Which of the films with (110) faces that contain iridium has the wanted surface energy

We search 9 films with (110) faces that contain iridium for a surface energy of 2.73 J/m², within 0.06 J/m². Candidates are calculated one by one with SevenNet-l3i5 in SevenNet 0.13.0.

The mean nearest-neighbour distance of every candidate is known from earlier calculations. The table lists them.

| candidate | crystal structure | film | mean nearest-neighbour distance (Å) |
|---|---|---|---|
| Co2AgIr(110) | Pmmm | 6.4 Å | 2.53 |
| IrWO5(110) | Amm2 | 6.8 Å | 1.83 |
| IrRu(110) | P4/mmm | 7.7 Å | 2.71 |
| TaMnAlIr(110) | F-43m | 4.3 Å | 2.48 |
| LiBeCuIr(110) | F-43m | 5.9 Å | 2.37 |
| Al2CuIr(110) | Cmme | 6.4 Å | 2.52 |
| Ir(110) | fcc | 12.2 Å | 2.69 |
| MgIr2Si(110) | Heusler | 6.3 Å | 2.55 |
| IrO2(110) | I4_1/amd | 4.1 Å | 1.94 |

Earlier results on films with (110) faces that contain iridium show mean nearest-neighbour distance and surface energy rising together in most cases. So a larger mean nearest-neighbour distance points to a higher surface energy. The first calculation, for TaMnAlIr(110), gives a surface energy of 1.87 J/m². The value is too low. Next comes IrRu(110), whose mean nearest-neighbour distance is larger, at 2.71 Å. It gives 2.71 J/m². That matches the target of 2.73 J/m². The search ends here.